The biaxial strain in the (0001) plane at which the effective electron mass of W3MoSe4S4 (P3m1) comes to 0.480 mₑ, within 0.009 mₑ, is sought. Calculations were performed with PBEsol in PySCF. The structures used here were obtained beforehand by relaxation with PBE+D3(BJ). No settings other than -3, -2, -1 and 0 % were considered in the calculations.

The search is started at 0 %, where 0.547 mₑ is obtained. A value that was too high was obtained in the first run, which used one of the two extreme settings. The remaining candidates all lay on one side, and -2 % was taken next. The result was 0.457 mₑ. The target is enclosed by the runs at -2 % and 0 %. The intermediate setting -1 % is therefore used, and 0.500 mₑ is obtained. The closest result, 0.500 mₑ, was obtained with -1 %, but it lies outside the tolerance, as does the result for the other neighbouring setting. Of the two settings, -2 % and -1 %, neither reaches 0.480 mₑ, which lies between their results. Linear interpolation gives about -1.5 %.